## Adjusting the pressure to set the lattice parameter a of Ta2CrN3 (P-62m)

At which pressure does the lattice parameter a of Ta2CrN3 (P-62m) reach 5.052 Å, within 0.003 Å? Calculations with PBEsol in VASP 6.6.1 answer this. Only a discrete set of settings can be examined here, namely 0, 3, 6, 9 and 12 GPa.

We begin at 0 GPa and obtain 5.058 Å. The value so far is too high. Since pressure usually shortens the lattice parameters, the next setting lies on the side that corrects this, and it is 3 GPa. It gives 5.042 Å. The available settings do not allow the target of 5.052 Å to be met within the tolerance. The two neighbouring settings 0 GPa and 3 GPa bracket it, and 0 GPa comes nearer, with 5.058 Å. A straight line between their results meets the target at about 1.1 GPa.